# Adjusting the strain along [010] under uniaxial stress to bring GeSn (Pmm2) to a target mean nearest-neighbour distance

GeSn (Pmm2): which strain along [010] under uniaxial stress gives a mean nearest-neighbour distance of 2.6420 Å, to within 0.0009 Å? Calculations with PBE in GPAW should answer this. Possible settings for the runs: -3, -2, -1 and 0 % only.

First run at 0 %: 2.6591 Å.

-2 % next, because the value is too high and stretching a crystal usually moves its atoms apart. Result: 2.6473 Å.

A straight line through the last two runs reaches the target at about -2.9 %. Nearest available setting is -3 %, which gives 2.6417 Å.

That meets the target of 2.6420 Å within tolerance. No further runs needed.